## Screening films that contain silver by ionisation energy

Which of 10 films that contain silver has an ionisation energy of 4.2 eV, within 0.1 eV? I calculate the ionisation energy with PBE+D3(BJ) in VASP, one candidate at a time. The geometries used here had been relaxed with PBE in advance.

For each candidate, the band gap is available from earlier calculations:

| candidate | crystal structure | film | band gap (eV) |
|---|---|---|---|
| InAgSe2(110) | I-42d | 8.8 Å | 1.032 |
| NaAgO(110) | half-Heusler | 6.0 Å | 0.457 |
| Ag2S(010) | Cmcm | 14.8 Å | 1.224 |
| AgGaS2(110) | I-42d | 4.1 Å | 2.445 |
| Cs2GaAgCl6(11-20) | P-3m1 | 14.8 Å | 2.289 |
| KAg3Se2(110) | C2/m | 12.7 Å | 1.510 |
| AlAgSeS(010) | Cc | 8.3 Å | 1.765 |
| BaAgO2(001) | – | 9 Å, Ba at the surface | 0.873 |
| BaMgAg2O4(001) | – | 9 Å, Mg at the surface | 0.553 |
| LaAgSO(100) | P4/nmm | 12.3 Å | 1.138 |

My choice was guided by earlier results for films that contain silver. In these, a larger band gap mostly comes with a higher ionisation energy. NaAgO(110) comes first, and its ionisation energy is 4.0 eV. The last result falls short, so I turn to BaAgO2(001), whose band gap of 0.873 eV is larger. This gives 4.2 eV. This is the crystal I was looking for.